## Searching among crystals that contain selenium for a target band gap

We search 12 crystals that contain selenium for one with a band gap of 2.105 eV to within 0.080 eV. Candidates are calculated one after another using SCAN in GPAW. The crystal structures had been relaxed with PBE before these calculations.

Each candidate's mean atomic mass is available beforehand and is shown below.

```
candidate      structure  mean atomic mass (u)
V2SeS              P-6m2                 53.23
TlCuSe2            I-42d                106.47
MgHgSe2           P6_3mc                 95.71
Al2SeS            Pmn2_1                 41.25
YVSe2O2            P-4m2                 54.96
WSe3              P4/nmm                105.19
ZnCd3Te2Se2         Cmm2                101.97
Mg3Zn2CdSe3S3         Cm                 54.10
Mg4TeSeS2             Pm                 45.99
MgCdSe2              R3m                 73.66
Sn2Pb2TeSeS2        Pmm2                115.31
ZnCd3Se4           P-43m                 89.81
```

Earlier results for crystals that contain selenium show that those with a higher mean atomic mass mostly have a smaller band gap. This tendency guides the choice among the candidates.

The first candidate is ZnCd3Se4, with a band gap of 0.986 eV. Because this is too low, the search moves to Mg3Zn2CdSe3S3, a crystal with a lower mean atomic mass of 54.10 u. Its result is 2.116 eV. This crystal matches the target of 2.105 eV within the tolerance and is the one that was looked for.